**Searching crystals that contain nickel for a wanted formation energy**

We have 16 crystals that contain nickel. We want one with a formation energy of −1.673 eV/atom, give or take 0.070 eV/atom. Each candidate is calculated in turn with PBEsol in Quantum ESPRESSO. The mean atomic mass is available for all candidates:

```
candidate    structure  mean atomic mass (u)
MgTi2NiO6           R3                    27
Mn2CoNiSb2         R3m                    79
NiPdSi2         Pmc2_1                    55
Sr2CoNiO6       P4/mmm                    39
NiCu         NiAs type                    61
MnFe2Ni5Pt2       P4mm                    85
NiAgO2        P6_3/mmc                    50
Fe2NiPt           Cmmm                    91
NiRuSi2         P4/mmm                    54
Co3NiRu            R3m                    67
Al4CoNiRh2      P4/mmm                    54
YNi5            P6/mmm                    64
NiPd         CsCl type                    83
MgNi2Sb        Heusler                    66
Ni3PtSi3Ge          Pm                    66
NiCu2Ag          I-4m2                    73
```

Earlier results for crystals that contain nickel show a trend. Those with a higher mean atomic mass mostly have a higher formation energy. We use this to guide the choice.

We calculate Al4CoNiRh2 first. Its formation energy is −0.816 eV/atom. The result is too high. Sr2CoNiO6 has a lower mean atomic mass, namely 39 u. It comes out at −1.721 eV/atom. This is the crystal we were looking for. Its result matches the target, −1.673 eV/atom.